Finding the biaxial strain in the (111) plane that gave ReO3 (ReO3 type) a set volume per atom

Aim of this series: the biaxial strain in the (111) plane giving ReO3 (ReO3 type) a volume per atom of 13.38 Å³ within 0.02 Å³, found from runs with PBEsol in VASP 6.6.1. Runs were possible only at -3, -2, -1 and 0 %.

The first run, at -2 %, gave 13.16 Å³. So far the result was too low. It is known that stretching a crystal usually gives it more volume. On that basis -1 % was chosen next. It gave 13.26 Å³. From a straight line through the last two points, the target lay at about +0.2 %. At 0 %, the nearest available setting, the result was 13.37 Å³. The search ended here, since the result was inside the tolerance. Total: three runs.